Using the biaxial strain in the (001) plane to reach a target in-plane stress for SnPb3O4 (Pm)

Using rev-vdW-DF2 in VASP, we will search for the biaxial strain in the (001) plane at which the in-plane stress of SnPb3O4 (Pm) comes to -2.2 GPa, allowing a deviation of 0.2 GPa. In this tutorial, the only settings we can run are -2, -1, +1 and +2 %.

At +2 %, the first run comes out at 1.7 GPa.
So far the value is too high. Since more stretching needs more tensile stress, the next setting should lie on the side this points to, so we try -1 %. It gives -1.0 GPa.
A straight line through the last two runs reaches the target at about -2.3 %. The nearest available setting is -2 %, which gives -2.2 GPa.
Here the result matches the target of -2.2 GPa within the tolerance, and the search ends.